Tuning the effective hole mass of Zn7HgS8 (Pm) by share of S replaced by Se

To find the share of S replaced by Se at which Zn7HgS8 (Pm) has an effective hole mass of 0.231 mₑ within 0.005 mₑ, runs at several settings are calculated with PBE in VASP. Calculations are available only at 0, 12.5, 50, 87.5 and 100 %.

Starting at 87.5 %, the result is 0.243 mₑ.

This is above the target. One run does not show which way to go, so a second run is made at 100 %. It gives 0.231 mₑ.

Since the value is now within the tolerance, no further runs are needed. The search took two runs in all.